## Screening of crystals that contain cobalt with respect to net spin moment per atom outside the frozen 4f shells

Which of 12 crystals that contain cobalt has a net spin moment per atom outside the frozen 4f shells of 0.23 μB, within 0.04 μB, was determined by calculating the net spin moment per atom outside the frozen 4f shells of the candidates one by one with PBE in VASP. The following table lists the candidates together with their volume per atom, taken from earlier calculations.

```
candidate              volume per atom (Å³)
ErCo12B6 (R-3m)                        9.85
Ho3GaCo3 (Cmcm)                       18.47
DyCoSi (Pnma)                         16.53
Ho3In5Co6 (Immm)                      18.51
Nd2Tm3In4Co2 (Pbam)                   23.71
SmY2Fe2Co7 (R-3m)                     14.88
Nd2Co4Ni3C3 (P6/mmm)                  11.83
Sm2Zn2Co15 (R-3m)                     13.07
HoCo8NiSi2 (I4_1/amd)                 12.10
Pr8Ga3Co (P6_3mc)                     28.54
TbCoRh4 (Cmcm)                        16.11
Ho2Co2Ag (P4/mbm)                     18.76
```

Among crystals that contain cobalt, a larger volume per atom has been found in earlier results to go mostly with a smaller net spin moment per atom outside the frozen 4f shells, and the selection was guided accordingly.

The calculation for Pr8Ga3Co, chosen as the first candidate, yielded 0.00 μB. The result lay below the target. Accordingly, a candidate with a smaller volume per atom was selected, namely Nd2Tm3In4Co2 (23.71 Å³), which gave 0.00 μB. As the value was too low, Ho3In5Co6 was taken next because of its smaller volume per atom of 18.51 Å³. A value of 0.31 μB was obtained. According to a linear estimate, the target corresponded to a volume per atom of about 19.85 Å³. The next candidate was Ho2Co2Ag (18.76 Å³), which gave 0.00 μB. The search did not yield the wanted crystal. According to the rule followed and the results collected, its volume per atom should lie between 18.51 Å³ and 18.76 Å³. No candidate that remains untried has a volume per atom in this interval. The closest result was obtained for Ho3In5Co6, for which 0.31 μB was computed.